For Te (P3_121), the strain along [11-20] under uniaxial stress giving a volume per atom of 33.45 Å³, to within 0.03 Å³, was sought through a series of calculations with PBE+rVV10L in VASP. Calculations could be carried out only at -1.5, -0.75, 0, +0.75 and +1.5 %.

At −0.75 %, the starting point, the result was 33.29 Å³. 0 % was tried next and gave 33.40 Å³. It had been chosen because the value was too low and because stretching a crystal usually gives it more volume. The direction was right but the step too short, and a run further on, at +1.5 %, followed, giving 33.65 Å³. The runs at 0 % and +1.5 % enclosed the target. A run at +0.75 %, lying between them, gave 33.53 Å³. The search ended without a matching setting. Between 0 % and +0.75 %, which were adjacent, the results bracketed 33.45 Å³ without either lying within the tolerance. The nearest value, 33.40 Å³, belonged to 0 %. A straight line through both results crossed 33.45 Å³ near +0.29 %.